## Setting the density of TiRu3O8 (P2/m) through the biaxial strain in the (001) plane

Runs with SevenNet-l3i5 in SevenNet are to find the biaxial strain in the (001) plane at which the density of TiRu3O8 (P2/m) is 6.260 g/cm³, within 0.004 g/cm³. Runs are possible only at -3, -2, -1 and 0 %.

At 0 % the result is 6.170 g/cm³.

Value too low. Because stretching a crystal usually lowers its density, the search moves to −2 %. Result: 6.226 g/cm³.

The last two points, joined by a straight line, give about −3.2 %. Closest available is −3 %, giving 6.259 g/cm³.

This lies within tolerance. No further runs are needed.

Below is every run from this text, in run order.

| strain (%) | density (g/cm³) |
|---|---|
| 0 | 6.170 |
| −2 | 6.226 |
| −3 | 6.259 |